Calculations with PBE, run in ABINIT, are used here to find which of 13 crystals of space group P4/mmm that contain oxygen has a minimum direct gap of 0.994 eV, within a tolerance of 0.100 eV, testing one candidate at a time.

The table below gives the volume per atom for each candidate, taken from earlier calculations.

| candidate | volume per atom (Å³) |
|---|---|
| KTaSO2 | 16.16 |
| TiSnPb2O6 | 13.24 |
| Li6BrClO2 | 12.20 |
| HfTiPb2O6 | 13.46 |
| Ba2TaInO6 | 14.82 |
| Ba2TaAlO6 | 13.15 |
| BaTi2PbO6 | 12.74 |
| Ba2SrHf3O9 | 14.60 |
| Mg3ZnO4 | 9.75 |
| BaSrSO | 25.50 |
| CaTi2PbO6 | 12.08 |
| TiPbSO2 | 15.70 |
| Ba2TaGaO6 | 13.65 |

Previous results for crystals of space group P4/mmm that contain oxygen point to a pattern. Those with a larger volume per atom tend to have a smaller minimum direct gap, and this pattern steers the search.

The first candidate is Mg3ZnO4, whose minimum direct gap comes out at 3.347 eV. Too high, so we move to a larger volume per atom. The choice is KTaSO2, whose volume per atom is 16.16 Å³, and its result is 1.015 eV. The target of 0.994 eV has now been reached closely enough, and this crystal ends the search after two runs.